Which of 12 crystals that contain gallium has a band gap of 0.686 eV, within 0.100 eV? The band gap is calculated with rSCAN in VASP 6.6.1, one candidate at a time. All calculations use structures previously relaxed with r2SCAN.

Each candidate's mean atomic mass is known in advance and listed below.

| candidate | structure | mean atomic mass (u) |
|---|---|---|
| LaAl2Ga2 | P-3m1 | 66.5 |
| ZnGa4CdO8 | F-43m | 41.8 |
| Ga3AlN4 | P3m1 | 36.5 |
| AlGa2As2P | Imm2 | 57.9 |
| Ga3InSbAs3 | Cm | 83.8 |
| AlGaInSb3 | Pm | 96.1 |
| AlGaIn4As6 | Cm | 83.8 |
| ScGaO3 | C2/m | 32.5 |
| Al2Ga2SbP3 | Pm | 51.0 |
| Ga2O3 | R-3c | 37.5 |
| GaN | wurtzite | 41.9 |
| Zn2GaIn3O8 | R-3m | 48.1 |

Earlier results for crystals that contain gallium show that a higher mean atomic mass mostly goes with a smaller band gap. This guides the choice.

The first candidate is ZnGa4CdO8, with a band gap of 2.615 eV. A higher mean atomic mass should lower the result, so LaAl2Ga2 (66.5 u) follows and gives 0.000 eV. A linear estimate gives a mean atomic mass of about 60.0 u for the target. Among those left, AlGa2As2P with 57.9 u is closest, and its value is 1.726 eV. The search closes here. From the results and the rule used to pick candidates, the wanted mean atomic mass lies between 57.9 u and 66.5 u, and none of the untried crystals has a value in that range. Closest so far: LaAl2Ga2, with 0.000 eV.